Target: a work function of 3.35 eV for NaCoO2 (R-3m), with a tolerance of 0.01 eV. We vary the thickness of a film with (11-20) faces and calculate each case with PBEsol in GPAW. The settings we can actually compute are 4.3, 5.8, 7.2 and 8.7 Å, and no others.

Starting from 8.7 Å, we obtain 3.28 eV. The first run used a setting at the end of the range. Its result was too low. Only settings on one side remain. The next run uses 5.8 Å. It gives 3.35 eV. This is close enough to 3.35 eV, within the tolerance. The search ends after two runs.